A target refractive index at 193 nm of 2.650 for Ba2TaBiO6 (C2/m), within 0.006, is approached by varying the strain along [001] under uniaxial stress, with each run computed using r2SCAN (shifted to the evGW0@PBEsol gap) in VASP. Runs could be performed at -0.75, 0, +0.75 and +1.5 % only.

At 0 %, a value of 2.739 is obtained. This exceeds the target, and with only one run available the direction of change is unknown. A run at +1.5 % gives 2.647. The target of 2.650 is thus met within the tolerance, and no further runs were required. By interpolating between the calculated points, a value of precisely 2.650 is expected near +1.451 %.